### Finding the pressure that gives ZnSn4S5 (I4/mmm) the wanted mean nearest-neighbour distance

This search looks for the pressure that gives ZnSn4S5 (I4/mmm) a mean nearest-neighbour distance of 2.5580 Å, within 0.0006 Å. All runs use rev-vdW-DF2 in VASP 6.6.1. The available settings are 0, 1.5, 3 and 4.5 GPa, and no others can be run.

At 3 GPa, the first calculation gives 2.5569 Å.

That is too low, and from one run we cannot tell which way to go, so the second run is at 1.5 GPa. It gives 2.5541 Å.

Since that went the wrong way, the next run is at 4.5 GPa, on the opposite side. It gives 2.5583 Å.

This is close enough to the target of 2.5580 Å, which ends the search after three runs.

An interpolation between the runs puts exactly 2.5580 Å at roughly 4.18 GPa.